Screening crystals that contain sulfur for a target band gap

The task is to find, among 11 crystals that contain sulfur, a crystal whose band gap is 2.689 eV within 0.090 eV. We use WC in GPAW 26.7.0 and calculate one candidate after the other. The atomic positions and cell shapes were relaxed with r2SCAN first.

We already know the mean atomic mass of all candidates. They are listed below.

| candidate | structure | mean atomic mass (u) |
|---|---|---|
| PdS2 | Pa-3 | 56.8 |
| AlGa3Cd2S8 | C2 | 51.2 |
| Cd3Se2S | Cmc2_1 | 87.9 |
| CdZnS2 | P3m1 | 60.5 |
| ScCuS2 | P3m1 | 43.2 |
| Pb4SeS3 | Pmmm | 125.5 |
| GeSnS4 | I-4 | 53.3 |
| Mg2SeS | P-4m2 | 39.9 |
| CsAu3S2 | P-3m1 | 131.3 |
| CdHgTeS | P3m1 | 118.2 |
| Cu2GePbS4 | I-4 | 66.9 |

Earlier results tell us something useful here: among crystals that contain sulfur, the band gap is mostly smaller when the mean atomic mass is higher. The choice of candidates follows this trend. For PdS2, our first candidate, the calculation gives 0.000 eV. The result is below the target. We therefore pick a crystal with a lower mean atomic mass, Mg2SeS (39.9 u), and get 2.639 eV. This is within the tolerance, so this crystal is the one we were looking for.